Runs in GPAW with PBEsol are used to find the biaxial strain in the (0001) plane at which the strain normal to the plane of In2O3 (R-3c) comes to 1.1 %, to within 0.2 %. The choice is restricted to -2, -1, +1 and +2 %.

Starting at +1 %, the value comes out at −1.1 %. The value so far is too low. Since a crystal that is stretched in a plane usually gets thinner across it, the next setting is −2 %, on the side this points to. It gives 2.3 %. On a linear estimate the target lies at about −0.9 %. The nearest setting that can be used is −1 %. It gives 1.1 %. The result is within the tolerance. The search is complete after three runs.

The runs so far, listed in the order in which they were carried out.

| strain (%) | normal strain (%) |
|---|---|
| 1 | −1.1 |
| −2 | 2.3 |
| −1 | 1.1 |